At which share of Se replaced by S does the band gap of WMo3Te2Se6 (Pm) reach 0.581 eV, give or take 0.020 eV? Calculations with LDA in GPAW 26.7.0 can answer that. For the geometry, an earlier relaxation with PBE+D3(BJ) was used. Results can be obtained for 0, 33.3, 50, 83.3 and 100 % and nothing in between.

The search opens at 100 %, with a result of 0.252 eV. The opening run sat at one end of the range of settings, and its value was too low. With only one direction left to explore, we move to 50 %, which produces 0.573 eV. With this result inside the tolerance, the search is complete after two runs.